Identifying a candidate with the required density among crystals of space group Amm2

Among 14 crystals of space group Amm2, one is sought whose density equals 4.986 g/cm³ to within 0.200 g/cm³. Calculations with PET-OMat-S in UPET 0.3.1 are made for a single candidate at a time.

The search is guided by the mean atomic mass, which is already known for all candidates:

```
candidate     mean atomic mass (u)
Hf2NbSnO8                    58.05
TiNbAl3NiRu4                 68.47
La2AuPt3Sn4                 153.49
GeSnO3                       47.87
In4SbAs2P                    95.23
Al8As5P3                     42.71
Y3Sc3FeSb2                   77.88
Zr3Ta3In4                   127.58
Mn2Fe5Co                     56.00
TiVB2                        30.11
Ag2HgSnSe2S2                 94.64
Co2Ni4P3                     49.51
FeNi3Si2                     48.02
Fe3CoCuPd                    66.07
```

For crystals of space group Amm2, previous results indicate that the density is mostly higher where the mean atomic mass is higher, and the search makes use of this. The search starts with FeNi3Si2, which gives 7.281 g/cm³. With the value above the target, a candidate with a lower mean atomic mass is needed, and TiVB2 (30.11 u) gives 5.078 g/cm³. The result is within tolerance of the target, which identifies this as the crystal sought.